# Choosing the biaxial strain in the (001) plane that gives Zr2HfTiO8 (Pm) a target in-plane stress

Here is a search problem. For Zr2HfTiO8 (Pm), at which biaxial strain in the (001) plane does the in-plane stress come to 2.190 GPa within 0.300 GPa? The runs use SevenNet-l3i5+D3(BJ) in SevenNet. Only the settings -3, -1.5, +1.5 and +3 % are open to us, so we work with these.

As a starting point we take -3 %, which gives -0.817 GPa. The current value is too low, and more stretching needs more tensile stress. Both together point to -1.5 % as the next setting. Running it gives -0.623 GPa.

That step helped but fell short. Going on to +3 % gives 2.724 GPa. The target lies between the results at -1.5 % and +3 %, so we try +1.5 %, which lies between them. It gives 1.359 GPa. No setting meets the target. The neighbouring settings +1.5 % and +3 % give results on either side of 2.190 GPa, yet both miss the tolerance. Of the two, +3 % comes closest with 2.724 GPa. Drawing a straight line between them, we would expect the target at about +2.4 %.